# Shear strain between [010] and [001] as a means of setting the mean nearest-neighbour distance of Ti2CrN3 (C2/m)

The aim here is to find the shear strain between [010] and [001] for which Ti2CrN3 (C2/m) has a mean nearest-neighbour distance of 2.0519 Å, within 0.0010 Å, using PBEsol calculations in the unnamed plane-wave code. Runs are limited to 0, +1.5, +3 and +4.5 %, and no intermediate settings are available.

The first run, at 0 %, gives 2.0603 Å. At the extreme setting used first, the value was too high. Settings on one side are therefore the only ones left, and +1.5 % was tried next. It gave 2.0521 Å. The deviation from the target is now within the tolerance. In all, two runs were made.